The task is to find, among 15 crystals that contain aluminium, one whose formation energy equals -2.11 eV/atom to within 0.10 eV/atom. Candidates are calculated one after another with PBE, using the unnamed plane-wave code. Earlier calculations provide the volume per atom of each candidate, as listed below.

| candidate | volume per atom (Å³) |
|---|---|
| ScAlInN3 (Cc) | 13.50 |
| AlCuAg (I4mm) | 14.79 |
| Al4PS3N (P-6m2) | 17.19 |
| LuAl2GaO6 (R3) | 10.25 |
| Y2AlN3 (C2/m) | 13.16 |
| CrAl2B6 (R-3m) | 8.06 |
| VMnCrAlO6 (R3) | 9.86 |
| ScAl3In2N6 (Cm) | 12.96 |
| AlGa2In2As2P3 (Cm) | 24.04 |
| AlCuSb4O12 (P2/m) | 11.78 |
| TiNbAl4 (P2) | 16.83 |
| AlGaPN (P3m1) | 15.69 |
| Al6CoPt5 (Cmmm) | 14.36 |
| ScAl2BiO6 (R32) | 10.44 |
| AlP (wurtzite) | 20.88 |

For crystals that contain aluminium, earlier work suggests a general tendency: where the volume per atom is larger, the formation energy is mostly higher as well. The search makes use of this. Calculated first, Al6CoPt5 has a formation energy of -0.86 eV/atom. With the value above the target, VMnCrAlO6 is chosen for its smaller volume per atom of 9.86 Å³. Its result is -2.16 eV/atom. This crystal fulfils the requirement, and no further candidates need to be examined.